**Finding the right biaxial strain in the (001) plane for a chosen minimum direct gap in Ga6P5N (C222)**

We look for the biaxial strain in the (001) plane that gives Ga6P5N (C222) a minimum direct gap of 1.513 eV, within 0.005 eV. Each run is an HSE06@PBE calculation in GPAW. The atom positions and cell shapes come from an earlier relaxation with PBE. Runs were possible at a fixed set of settings only. These were -1.2, 0, +1.2 and +2.4 %.

At 0 %, the calculation gives 1.501 eV.

This falls short of the target. A single run cannot show the trend, so we test −1.2 %. It gives 1.526 eV. The best the search can offer is 0 %, with 1.501 eV. It is not within the tolerance. The target of 1.513 eV lies between the results for the neighbouring settings −1.2 % and 0 %. On a straight line between those results, it would be reached at about −0.6 %.